This section looks for a crystal among 11 crystals of 5 elements whose volume per atom is 25.9 Å³, within 0.6 Å³. Candidates are calculated one after another with MACE-MPA-0+D3(BJ) in MACE.

The mean atomic mass is already known for every candidate and is listed below.

```
candidate	structure	mean atomic mass (u)
SrZrTiPbO6	Pmm2	52.99
ScAl2CNO	R-3m	23.49
KNaTaNbO6	R3m	43.19
LiInBiSb7Te14	Pm	123.73
KHfTiBiO6	F-43m	57.04
MgTiCdSnO6	R3	39.93
Y6Sc4GaInN12	C2/m	44.41
BaSr2ZrTi2O9	P-3m1	42.90
Al2Ga9InSe3S9	P31m	55.07
KYTaBiO6	P4mm	61.39
Al3In3Sb2AsP3	P31m	69.73
```

Earlier results for crystals of 5 elements show that those with a higher mean atomic mass mostly have a larger volume per atom. This guides the choice of candidates. The search begins with KYTaBiO6, which gives 15.2 Å³. Too low. The search turns to LiInBiSb7Te14, whose mean atomic mass of 123.73 u is higher, and finds 31.0 Å³. The result exceeds the target. Moving to a lower mean atomic mass, the next candidate is Al3In3Sb2AsP3 (69.73 u), which gives 25.7 Å³. The search ends here, since this crystal meets the target of 25.9 Å³.